**Finding a crystal with a chosen surface energy among films that contain niobium**

The question is which of 9 films that contain niobium has a surface energy of 2.916 J/m², within 0.080 J/m². The surface energy is calculated with PBE in SIESTA, one candidate at a time.

The mean nearest-neighbour distance of every candidate is available from previous calculations, listed below.

```
candidate,crystal structure,film,mean nearest-neighbour distance (Å)
Nb3Sn(111),Cu3Au type,7.2 Å,2.9008
NbWMo(010),Fmm2,11.4 Å,2.7351
TaNbAsP(010),Imm2,10.3 Å,2.5399
NbSbF(11-20),R3m,6.1 Å,2.3223
NbWO4(100),Cmmm,3.5 Å,1.9618
Ta2NbGe6(001),C222,20.4 Å,2.6471
Nb2O5(110),C2/m,11.0 Å,1.8555
NbMo2(010),Fmmm,11.3 Å,2.7227
NbC(001),rock salt,6.7 Å,2.1739
```

Looking at earlier results for films that contain niobium, the ones with a larger mean nearest-neighbour distance mostly show a higher surface energy, so the mean nearest-neighbour distance serves as a guide in the choice. I started with NbC(001), which gives 1.510 J/m². To bring the value up, the next candidate needs a larger mean nearest-neighbour distance. That is NbWMo(010), with 2.7351 Å, which gives 2.918 J/m². So this crystal is the one, found after two runs.